The aim is to find the biaxial strain in the (001) plane at which AgP2 (P2_1/c) has a mean nearest-neighbour distance of 2.2788 Å, to within 0.0010 Å. Calculations use PET-MAD-S 1.6 in UPET 0.3.1. Runs are possible only at -2, -1, 0, +1 and +2 %.

First run: 0 %, giving 2.2931 Å.

The value so far is too high. Since stretching a crystal usually moves its atoms apart, the next setting is -2 %. It gives 2.2788 Å.

The result meets the target of 2.2788 Å within the tolerance. The search ends after two runs.